Candidates for a given maximum zone-centre phonon frequency without LO shift from crystals that contain magnesium

Among 11 crystals that contain magnesium, which one has a maximum zone-centre phonon frequency without LO shift of 392.44 cm⁻¹? The tolerance is 10.00 cm⁻¹. Candidates are calculated one after another with PBE+D3 in VASP.

For every candidate, the mean atomic mass is known in advance. It is listed below.

```
candidate  structure  mean atomic mass (u)
Mg3P2          P-3m1                 26.97
Mg3ZnSe4        Cmmm                 56.77
Mg3ZnO4         Cmmm                 25.29
Mg3ZnS4         Cmmm                 33.32
MgTe        wurtzite                 75.95
MgHgTeSe        Pmm2                107.87
Mg3Bi2         P-3m1                 98.17
Mg3Sb2         P-3m1                 63.29
Mg3As2         P-3m1                 44.55
MgF2        fluorite                 20.77
MgGeN2          P3m1                 31.24
```

Among crystals that contain magnesium, a higher mean atomic mass mostly goes with a lower maximum zone-centre phonon frequency without LO shift. The search uses this rule to choose the next candidate.

Candidate one is Mg3ZnS4. Its calculated maximum zone-centre phonon frequency without LO shift is 353.78 cm⁻¹. The target is higher than this result. A candidate with a lower mean atomic mass is therefore chosen. Mg3P2, at 26.97 u, gives 345.87 cm⁻¹. Mg3P2 does not follow the rule of thumb. Its result lies further from the target, so other factors besides mean atomic mass matter. Because the result was too low, the search turned to a lower mean atomic mass. MgF2, with a mean atomic mass of 20.77 u, gave 394.29 cm⁻¹. The tolerance is met by this crystal. The search took three runs in total.